A search for a target band gap of GaIn3Se3S (single layer) by adjusting the biaxial strain in its plane

For GaIn3Se3S (single layer), the biaxial strain in its plane is varied until the band gap reaches 1.221 eV within 0.040 eV, with each run calculated by vdW-DF2 in SIESTA. Before these calculations, the structures were relaxed with a different method, PBE. At settings other than -2.4, -1.2, 0, +1.2 and +2.4 %, no runs could be done.

We start at 0 %, which gives 1.440 eV. This is too high, and one run does not show which way to go, so a second run is made at +2.4 %. It gives 1.019 eV. A straight line through the last two runs reaches the target at about +1.2 %. The nearest available setting is +1.2 %, which gives 1.225 eV. The difference from the target is within the tolerance, and the search was complete after three runs.

The following table gives every run from this section in the order of calculation.

| strain (%) | band gap (eV) |
|---|---|
| 0 | 1.440 |
| 2.4 | 1.019 |
| 1.2 | 1.225 |